# A target elastic constant C11 among crystals of three elements

The task is to find which of 12 crystals of three elements has an elastic constant C11 of 245.63 GPa, within 6.00 GPa. The elastic constant C11 is calculated with SevenNet-l3i5 in SevenNet, one candidate at a time. Previous calculations provide the volume per atom for all candidates. They are shown in the table that follows.

```
candidate	structure	volume per atom (Å³)
YInN2	I4_1/amd	14.01
Al7Co4Rh3	P3m1	13.89
SrSbP	P4/nmm	29.18
ThPtSn	half-Heusler	26.46
ThNi2P2	P4/nmm	15.19
MgGeO2	R-3m	11.52
LaZn2B	P6_222	18.44
PtSiPb	half-Heusler	21.88
Ti3SiC4	P-43m	12.65
Ni4GeSn	P-6m2	12.89
Mn3Zn2Au	P-3m1	14.69
Cs3CuO	P6_3/mmc	39.52
```

The choice is guided by what earlier results show for crystals of three elements: a larger volume per atom usually comes with a lower elastic constant C11. The first candidate is SrSbP, whose elastic constant C11 comes out as 85.19 GPa. Since the value is too low, the next candidate is MgGeO2, with a smaller volume per atom of 11.52 Å³. Its result is 242.56 GPa. With this, the crystal that matches the target of 245.63 GPa has been found.